## Tuning the strain normal to the plane of CaCd2P2 (P-3m1) through the biaxial strain in the (0001) plane

For CaCd2P2 (P-3m1), the goal is a strain normal to the plane of −0.62 % within 0.10 %, and PBEsol calculations in VASP are used to find the biaxial strain in the (0001) plane that achieves it. Only the settings -2, -1, +1 and +2 % were available for the calculations, and any answer must be drawn from them.

We begin at −1 %, which yields 0.71 %.

The value so far was too high. Because a crystal that is stretched in a plane usually gets thinner across it, the next run used +1 %, which gave −0.69 %. That is close enough to the target of −0.62 %, and the search is complete after two runs.